Finding the pressure at which Ge (diamond) reaches a given mean nearest-neighbour distance

Problem: find the pressure for which the mean nearest-neighbour distance of Ge (diamond) equals 2.4014 Å within a tolerance of 0.0030 Å. Calculations use MS2 in GPAW. Consider only 0, 1.5, 3, 4.5 and 6 GPa, since runs at any other setting are not possible here.

Start with 0 GPa. The result is 2.4572 Å. The current result is too high. It is known that pressure usually brings the atoms closer together. The search therefore moves to 3 GPa, which gives 2.4268 Å. From the last two runs, a linear estimate gives 5.5 GPa. The run at the nearest setting, 6 GPa, yields 2.4010 Å. The value is accepted. In total, three runs were made.